### Finding the pressure that gives GaInP2 (Cm) a set volume per atom

The volume per atom of GaInP2 (Cm) depends on the pressure. We look for the setting that gives 22.853 Å³, within 0.030 Å³. Each run uses PBE+D3 in SIESTA 5.4.2. Our data set gives results at 0, 0.5, 1, 1.5 and 2 GPa only.

At 0 GPa the calculation gives 23.456 Å³. Physics points the way here: pressure lowers the volume per atom. With the value too high, we pick 1 GPa. The result is 23.136 Å³. The linear estimate from the last two runs is about 1.88 GPa. The nearest setting we can use is 2 GPa. The result is 22.832 Å³. That is close enough to 22.853 Å³, and we stop here after three runs.